Crystals of space group P-3m1: identification of a crystal with a target mean nearest-neighbour distance

This section searches 14 crystals of space group P-3m1 for a mean nearest-neighbour distance of 1.86 Å, within 0.05 Å. Calculations are done individually with VASP 6.6.1, using r2SCAN.

The following table lists the candidates with their mean atomic masses, which are known beforehand.

| candidate | mean atomic mass (u) |
|---|---|
| ZrV2N3 | 39 |
| Zr3CN2 | 52 |
| Ba3CaRu2Se9 | 91 |
| GaIn2Sb3 | 111 |
| Ta2NbP3 | 91 |
| ZnMoN2 | 47 |
| Al2SbAs | 63 |
| Fe3Co4Ni2Si3 | 50 |
| NaLiMg2Pd2H6 | 25 |
| Ti8Mo4CN3 | 51 |
| ScGaBN3 | 28 |
| Mg2CdN2 | 38 |
| Y3ZnAg2 | 91 |
| Cs2V2I3Br3 | 99 |

Earlier results show that mean nearest-neighbour distances of crystals of space group P-3m1 mostly rise with their mean atomic masses. The choice of candidates follows this. The first candidate is Y3ZnAg2. Its mean nearest-neighbour distance comes out as 3.09 Å. The result exceeds the target. The next candidate has a lower mean atomic mass: NaLiMg2Pd2H6 (25 u), which gives 1.85 Å. This crystal is the one sought, and the search ends.